Calculations with PBEsol in the unnamed code were used to find the biaxial strain in the (010) plane at which SiGePb2O8 (Cmm2) attains a density of 7.880 g/cm³, within 0.010 g/cm³. Results can be obtained at 0, +0.5, +1 and +1.5 %, and at no other settings.

The search was begun at +1 %, where 7.855 g/cm³ was obtained.

The result up to this point was too low. This, together with the fact that stretching a crystal usually lowers its density, led to +0.5 % being calculated next, and 7.918 g/cm³ was obtained. The search ended without a suitable setting. The target of 7.880 g/cm³ lies between the results for the neighbouring settings +0.5 % and +1 %, but neither is within the tolerance. The closer of the two is +1 %, with 7.855 g/cm³, and a straight line between the two results reaches the target at about +0.80 %.